Finding the pressure that gives ZnSnO2 (P2_1/m) a specified mean nearest-neighbour distance

The task is to find the pressure at which the mean nearest-neighbour distance of ZnSnO2 (P2_1/m) reaches 2.021 Å, within 0.001 Å. This is answered by calculations with LDA in CP2K. A run may be performed at each of the settings 0, 5, 10 and 15 GPa, but at no other setting.

The initial calculation at 15 GPa yields 1.991 Å. With the value too low, the choice of the next setting follows from physics: pressure usually brings the atoms closer together. The run at 10 GPa gives 1.997 Å. The result moved toward the target without reaching it, so 5 GPa, further on, is tried next. The result is 2.007 Å. Drawing a straight line through the last two points puts the target near −2.0 GPa. The next run is therefore made at 0 GPa, the nearest available setting, and gives 2.021 Å. The target is thus met within the tolerance, and the search concludes after four runs.